This part records a search among 12 crystals that contain cadmium for a mean nearest-neighbour distance of 2.7029 Å, within 0.0400 Å. Each candidate was calculated on its own with PBE in VASP 6.6.1.

The table below gives the known mean atomic mass of every candidate.

| candidate | structure | mean atomic mass (u) |
|---|---|---|
| MnZnCd2Se4 | Cm | 82.63 |
| CdFe | P6/mmm | 84.13 |
| CdS | R3m | 72.23 |
| ZnCd2TeSeS | Pmn2_1 | 88.14 |
| Mg2Zn3Cd2Te7 | R3m | 97.34 |
| CdPb2Te2Se | P-3m1 | 143.50 |
| La2CdGe | Amm2 | 115.72 |
| CdCoC2S6 | R-3 | 38.77 |
| Mg5Cd2O7 | I4/mmm | 32.74 |
| Mg2Cd4Se5S | P3m1 | 77.10 |
| Zn2Cd3CuO6 | P3m1 | 52.29 |
| K6CdTe4 | P6_3mc | 77.95 |

Earlier results show that, among crystals that contain cadmium, a higher mean atomic mass mostly goes with a larger mean nearest-neighbour distance. This guided which candidate I tried next.

1. First I calculated Mg2Cd4Se5S and got 2.6176 Å.
2. To bring the value up, I turned to a crystal with a higher mean atomic mass. That was CdFe, at 84.13 u, which gave 2.6834 Å.

Since this result is within the tolerance, I stopped here. This is the crystal the search was for.